The aim is to identify, from 9 crystals that contain gallium, a crystal whose band gap equals 1.34 eV with a tolerance of 0.10 eV. Candidates are calculated one after another with rSCAN in VASP. Structural relaxation was carried out beforehand at the PBEsol level.

The candidates and their known values of the mean atomic mass are given in the following table.

| candidate | structure | mean atomic mass (u) |
|---|---|---|
| AlGa2InAsP3 | Ima2 | 56.14 |
| Al3Ga3InN7 | Cm | 35.93 |
| GaAlN2 | P4/mmm | 31.18 |
| AlGa3In2As5P | Cm | 72.61 |
| Al2GaInO6 | R3 | 33.45 |
| Al3Ga4As7 | R3m | 63.16 |
| AlGaIn2O6 | P-6m2 | 42.23 |
| AlGa3O6 | R3 | 33.21 |
| VGa3 | Pm-3n | 65.03 |

In the case of crystals that contain gallium, earlier work shows that a higher mean atomic mass is largely associated with a smaller band gap, and the search is steered accordingly. The first candidate, AlGa3O6, gives a band gap of 4.05 eV. As this exceeds the target, a crystal with a higher mean atomic mass is chosen next: VGa3, with 65.03 u, which gives 0.00 eV. From a linear estimate through the last two points, the target should lie at a mean atomic mass of approximately 54.50 u. We therefore calculate AlGa2InAsP3 (56.14 u), the nearest remaining candidate, obtaining 1.49 eV. The result is above the target, so Al3Ga4As7, with a higher mean atomic mass of 63.16 u, is calculated next and gives 1.32 eV. The target is reproduced within the tolerance, and this crystal is accordingly selected.